Using rev-vdW-DF2 in CP2K 2026.2, we calculate the density of one candidate at a time, looking among 13 crystals that contain nitrogen for one that gives 14.212 g/cm³ within 0.400 g/cm³. The table below gives the mean atomic mass of each candidate, which we know beforehand.

```
candidate,mean atomic mass (u)
Al2Ga2PN3 (Pmm2),33
SrHfN2 (R-3m),74
TaWN2 (P-6m2),98
Zr4CN2 (I4/mmm),58
HfTi2NbN4 (P2/m),53
ScNbI2N2 (P-6m2),70
Mg2SbN3 (Cmc2_1),35
In2B2PN3 (Cm),41
HfTaCN (P3m1),96
HfTiN2 (Pmmn),64
Ta4WN5 (P-6m2),98
MgN2 (I4/mmm),17
HgPI2N (Amm2),100
```

Earlier results for crystals that contain nitrogen show that those with a higher mean atomic mass mostly have a higher density. We can use this to guide our choice.

First up is TaWN2, for which we obtain 15.605 g/cm³. The result is above the target. Following the rule of thumb, we move to a lower mean atomic mass and choose HfTaCN (96 u), which gives 14.215 g/cm³. This is within the tolerance of the target, so this crystal is the one we were looking for.